Using VASP and PBE, we look for the biaxial strain in the (100) plane at which the calculated mean nearest-neighbour distance of Sr2HfRuO6 (P4/mmm) equals 2.165 Å, allowing a deviation of 0.001 Å. Only -2.4, -1.6, -0.8 and 0 % are available as settings for the runs, and any answer must be chosen from among them.

Our first run is at 0 %, and it comes out at 2.176 Å. Since the value is too high and stretching a crystal usually moves its atoms apart, there is no need to test settings on the other side. The next run, at -0.8 %, produces 2.166 Å. This result is within the tolerance, which completes the search.